We want the lattice parameter c of Al5InN6 (Cm) to be 6.91 Å, within 0.06 Å, and vary the share of Al replaced by B to get there. The calculations use MACE-MPA-0 in MACE. Only the following settings can be run: 0, 20, 60, 80 and 100 %.

At 20 % the result is 7.33 Å.

The value is above the target. With a single point the direction is not yet known, so we try 60 % next and get 6.87 Å. That is close enough to the target 6.91 Å, and the search ends after two runs.